Mean nearest-neighbour distance as a selection criterion for crystals that contain molybdenum

Among 10 crystals that contain molybdenum we look for a crystal whose mean nearest-neighbour distance is 2.166 Å to within 0.030 Å. Each candidate is calculated separately with r2SCAN+D3(BJ)+SOC, using the unnamed code. For all candidates the mean atomic mass is known in advance:

| candidate | structure | mean atomic mass (u) |
|---|---|---|
| Ti2VMoN2 | Imm2 | 45.11 |
| Nb2MoCN2 | I4/mmm | 53.63 |
| NbMo | Cmmm | 94.43 |
| WMoS4 | P-3m1 | 68.01 |
| TaMo | Cmmm | 138.45 |
| Ta2Mo3 | I4/mmm | 129.95 |
| Nb2Mo3 | I4/mmm | 94.73 |
| Mo2C | Pnnm | 67.97 |
| Al2RuMo5 | P-4m2 | 79.35 |
| Ti2NbMoN2 | Imm2 | 52.10 |

For crystals that contain molybdenum, earlier results indicate that a higher mean atomic mass mostly goes with a larger mean nearest-neighbour distance. The search uses this relation.

First, Ti2NbMoN2 is calculated, with a mean nearest-neighbour distance of 2.052 Å. This is too low, so a crystal with a higher mean atomic mass is taken next: Mo2C, with 67.97 u. It gives 2.095 Å. From a linear estimate, the target corresponds to a mean atomic mass of roughly 94.17 u. We therefore calculate NbMo, whose mean atomic mass of 94.43 u is nearest to this, and obtain 2.754 Å. Joining the last two results by a straight line gives a mean atomic mass of about 70.82 u for the target. Among those left, WMoS4 is closest, at 68.01 u, and it gives 2.402 Å. In all, four runs were made, with 2.166 Å as the aim. The results and the guiding rule narrow the mean atomic mass of the wanted crystal to the range from 67.97 u to 68.01 u. No candidate still untried lies in this range, so the search closes without a match. The best result was Mo2C's, at 2.095 Å.